Using GPAW at the PBE level, we looked for a crystal among 11 films with (010) faces that contain tellurium whose work function is 4.63 eV, within 0.01 eV, one calculation at a time.

Previous calculations provide the mean nearest-neighbour distance for every candidate, listed below.

```
candidate        crystal structure    film  mean nearest-neighbour distance (Å)
NiPdTe4(010)                  C2/m   6.0 Å                                2.551
Ta2NbTe6(010)                   Cm   3.6 Å                                2.686
NbTe2(010)                    C2/m   7.2 Å                                2.679
Ge2BiSbTe5(010)                 Cm   9.2 Å                                2.819
InCuTe2(010)                  C2/m   8.3 Å                                2.725
PdTeSe(010)                 P2_1/c   9.6 Å                                2.597
CrFeTe2(010)                  Imm2   5.7 Å                                2.605
Pt2TeSe2S(010)                  Cm   7.6 Å                                2.453
ZrTe(010)                     Pnma   7.6 Å                                2.820
Ti2SiTe6(010)                 C2/m   5.4 Å                                2.645
Te(010)                      Pm-3m  11.4 Å                                3.107
```

The choice is guided by earlier results for films with (010) faces that contain tellurium: in these, a larger mean nearest-neighbour distance usually comes with a smaller work function. For NbTe2(010), the first candidate, the work function is 5.07 eV. The value is too high, so the next candidate, ZrTe(010), has a larger mean nearest-neighbour distance (2.820 Å). It yields 3.80 eV. A straight line through the last two results puts the target at a mean nearest-neighbour distance of about 2.728 Å. Of those left, InCuTe2(010) comes nearest (2.725 Å), and it gives 4.75 eV. That is too high, so next is a crystal with a larger mean nearest-neighbour distance: Ge2BiSbTe5(010), at 2.819 Å. It gives 4.63 eV. This crystal matches the target of 4.63 eV, and the search stops.